# A target effective hole mass among crystals of the CsCl type

The aim is to find, among 13 crystals of the CsCl type, one with an effective hole mass of 0.70 mₑ, within 0.04 mₑ. Candidates are calculated one after another with PBEsol in VASP. Previous calculations provide the band gap for all candidates:

| candidate | band gap (eV) |
|---|---|
| SrO | 2.66 |
| RbCl | 4.93 |
| TlCl | 1.80 |
| CsI | 3.82 |
| TlBr | 1.59 |
| KI | 3.29 |
| SrSe | 1.20 |
| CsCl | 5.22 |
| RbI | 3.41 |
| CsH | 2.50 |
| CaSe | 0.62 |
| CsAu | 0.77 |
| BaSe | 1.11 |

In crystals of the CsCl type, as earlier results show, the effective hole mass mostly rises with the band gap: a larger band gap goes with a larger effective hole mass. This guides the search.

For a start, KI is taken. Its effective hole mass is 0.77 mₑ.

The result is above the target. A crystal with a smaller band gap is next, CsH at 2.50 eV, and it gives 0.38 mₑ.

The value lies below the target, so the next candidate needs a larger band gap. SrO, with 2.66 eV, gives 0.71 mₑ.

That matches the target of 0.70 mₑ, so this is the crystal sought. The search stops here.